### Targeting a prescribed mean nearest-neighbour distance of InSb (wurtzite) via the strain along [0001] under uniaxial stress

The target is a mean nearest-neighbour distance of 2.8231 Å ± 0.0010 Å for InSb (wurtzite). The strain along [0001] under uniaxial stress is varied and each setting is evaluated with SCAN in VASP 6.6.1. Calculations are available only at the following settings: -2.4, -1.2, 0, +1.2 and +2.4 %.

At -1.2 %, the initial calculation yields 2.8121 Å.

The current value is too low. Since stretching a crystal usually moves its atoms apart, the next run uses +1.2 % and gives 2.8260 Å.

The target lies between the results at -1.2 % and +1.2 %. The intermediate setting 0 % gives 2.8228 Å.

The target of 2.8231 Å is thus reached within tolerance after three runs.